We look for the biaxial strain in the (0001) plane at which Al2AsP (R3m) has a minimum direct gap of 1.894 eV, within 0.030 eV, and run PBE calculations in FLEUR to find it. All structures come from a prior relaxation with PBEsol. We can run the calculations only at 0, +1, +2 and +3 %.

We begin with 0 %, which gives 2.230 eV.

Our first run sits at an extreme setting, and its value comes out too high. Only settings on one side remain, so we try +1 % next, which gives 2.108 eV.

A straight line through the last two runs reaches the target at about +2.8 %. The nearest available setting is +3 %, which gives 1.654 eV.

Fitting a straight line to the last two runs puts the target near +1.9 %. We take +2 %, the closest setting, which yields 1.880 eV.

This meets the target of 1.894 eV within the tolerance, which ends the search after four runs.

All runs from this page appear in the following table in the order in which they were made.

```
strain (%)	minimum direct gap (eV)
0	2.230
1	2.108
3	1.654
2	1.880
```